The task is to find the pressure that brings the mean nearest-neighbour distance of AlBN2 (P-3m1) to 1.660 Å, within 0.001 Å. Each run is a calculation with PBE+D3(BJ) in GPAW 26.7.0. Runs are possible only at the settings 0, 1.5, 3, 4.5 and 6 GPa.

At 6 GPa, the calculation gives 1.649 Å. We have a value that is too low. It is known that pressure usually brings the atoms closer together. That points the search toward 4.5 GPa. With 4.5 GPa we obtain 1.651 Å. That step was in the right direction, but too short. The next run is at 3 GPa. It yields 1.654 Å. The linear estimate is 0.0 GPa. Of the available settings, 0 GPa is nearest. It yields 1.660 Å. The tolerance is met. The search took four runs.